Which of the crystals that contain nitrogen reaches a chosen minimum direct gap

Which of 13 crystals that contain nitrogen has a minimum direct gap of 0.4 eV, within 0.1 eV? We calculate the minimum direct gap with WC in SIESTA 5.4.2, one candidate at a time.

For each candidate, the mean nearest-neighbour distance is already known from previous calculations. The table collects these values.

| candidate | structure | mean nearest-neighbour distance (Å) |
|---|---|---|
| YGaN2 | P-4m2 | 2.0783 |
| ScAlIn2N4 | Cm | 2.0180 |
| AlCuNF | P3m1 | 1.8577 |
| Li3N | P6_3/mmc | 2.0669 |
| ScAl3N4 | Pm-3m | 2.1000 |
| Ba2H3NO6 | P-62m | 1.3788 |
| Y2GaN3 | I4/mmm | 2.2092 |
| Zr3N2O3 | Cmc2_1 | 2.0763 |
| AlGa5N6 | P3m1 | 1.9399 |
| CaGeN2 | I-42d | 2.0200 |
| ScGaInBN4 | P2/m | 1.7079 |
| GaIn2N3 | Immm | 2.2210 |
| Y6ZnSiN8 | Pm | 2.1220 |

The choice of the next candidate follows a trend seen in earlier results for crystals that contain nitrogen: a larger mean nearest-neighbour distance mostly comes with a smaller minimum direct gap.

We take ScAlIn2N4 first and obtain a minimum direct gap of 1.5 eV.

The value lies above the target. We therefore choose Y2GaN3, with a larger mean nearest-neighbour distance of 2.2092 Å, and obtain 0.7 eV.

We are above the target and move to GaIn2N3, whose mean nearest-neighbour distance of 2.2210 Å is larger. This gives 0.2 eV.

This search does not reach its target of 0.4 eV. After three runs, the results and the guiding rule confine the mean nearest-neighbour distance of the wanted crystal to values between 2.2092 Å and 2.2210 Å, a range that no untried candidate occupies. The value nearest to it is 0.2 eV, obtained for GaIn2N3.